## A target minimum direct gap among crystals that contain boron

One at a time, 9 crystals that contain boron are calculated with PBE in ABINIT 10.8.3 until one gives a minimum direct gap of 1.665 eV within 0.090 eV.

Each candidate's mean atomic mass, available beforehand, is tabulated below.

```
candidate,mean atomic mass (u)
Y4Sc2InBN8 (Pm),42.70
InB2N3 (Cm),29.74
AlBSbP (P3m1),47.63
Y2ScBN4 (Cm),36.20
KBe2BO3F2 (R32),17.10
Y2Al5BN8 (P3m1),27.22
GaIn2BN4 (Cm),45.78
Al3In4BN8 (Cm),41.44
Y2InBN4 (Cm),44.93
```

Within crystals that contain boron, previous results link a higher mean atomic mass mostly to a smaller minimum direct gap. The next candidate is chosen with this in mind.

Starting with AlBSbP yields 1.085 eV.

Next is Y2InBN4, whose mean atomic mass of 44.93 u is lower. Its result is 0.279 eV.

Against expectation, Y2InBN4 moves the result away from the target, so more than mean atomic mass is at work. The search proceeds. Since the value is too low, Y2ScBN4 is tried next, having a lower mean atomic mass of 36.20 u. It yields 1.712 eV.

This crystal is the one sought, and the search ends after three runs.